**Finding a crystal with a given effective electron mass among crystals of four elements**

The task is to find which of 11 crystals of four elements has an effective electron mass of 0.53 mₑ, give or take 0.01 mₑ. Each candidate is calculated in turn with PBEsol, using FLEUR MaX-R8.1. The crystal structures used here had been relaxed beforehand with a different method, HSE06. For each of the candidates, the minimum direct gap is known from previous calculations:

\begin{tabular}{lrr}
\hline
candidate & structure & minimum direct gap (eV) \\
\hline
Ga2CuPS2 & I-4m2 & 0.36 \\
ScCdPS & R3m & 2.05 \\
LuMgNO & P4/mmm & 0.81 \\
YMgNO & P4/mmm & 0.99 \\
La2ScAlO6 & C2/m & 4.04 \\
Lu2ScAlO6 & C2/m & 3.83 \\
Lu2CdSiO6 & R-3 & 3.62 \\
Mg5HgSe2S4 & P3m1 & 1.19 \\
BeCdSi2As4 & I-4 & 1.17 \\
AlCdPS & R3m & 1.70 \\
ScTaSn2O6 & Fm-3m & 1.78 \\
\hline
\end{tabular}

Among crystals of four elements, a larger minimum direct gap has mostly gone together with a larger effective electron mass in earlier results, and the search makes use of this. Starting with Lu2CdSiO6, we find an effective electron mass of 0.38 mₑ. The last result lies below the target, which calls for a larger minimum direct gap. The candidate La2ScAlO6, at 4.04 eV, yields 0.94 mₑ. Following a straight line through the latest pair of results gives a minimum direct gap of about 3.73 eV. At 3.83 eV, Lu2ScAlO6 is the closest candidate left, and it gives 0.53 mₑ. The value now falls within the accepted range around the target, so this is the crystal the search was after.